The question is which pressure gives BaCaTi2O6 (Pm) a density of 4.963 g/cm³, to within 0.020 g/cm³. I answered it with PET-OMat-S calculations in UPET. Runs are only available at 0, 4, 8 and 12 GPa.

First run at 12 GPa, result 5.229 g/cm³. So far the result is too high. Because pressure raises the density, the setting moves to 4 GPa, which gives 4.976 g/cm³. That meets the target of 4.963 g/cm³ within the tolerance, so no further runs are needed.